This section looks for the thickness of a film with (110) faces at which the electron affinity of CsCl (CsCl type) is 0.96 eV, within 0.01 eV. All runs use PBE in GPAW 26.7.0. LDA was used beforehand to relax the crystal structures. Calculations can be carried out only at the following settings: 8.4, 11.2, 14 and 16.8 Å.

The first run, at 14 Å, gives 0.88 eV. To find the direction, a second run is made at 8.4 Å, because the first value is too low. The result is 0.96 eV. That result lies within the tolerance, so the search stops here after two runs.